We look for the biaxial strain in the (100) plane that brings the minimum direct gap of Bi2SeO2 (I4/mmm) to 1.646 eV (tolerance 0.020 eV), calculating with r2SCAN in the unnamed plane-wave code. The choice is limited to 0, +1, +2 and +3 %. Settings in between can't be run.

Run one is at 0 % and yields 1.784 eV.

Too high on the first run, at the edge of the range. Only one direction is left to search. With +2 %, the result is 1.507 eV.

A linear estimate from the last two points puts the target near +1.0 %. We run the closest available setting, +1 %, and get 1.648 eV.

Close enough to the target of 1.646 eV. The search ends after three runs.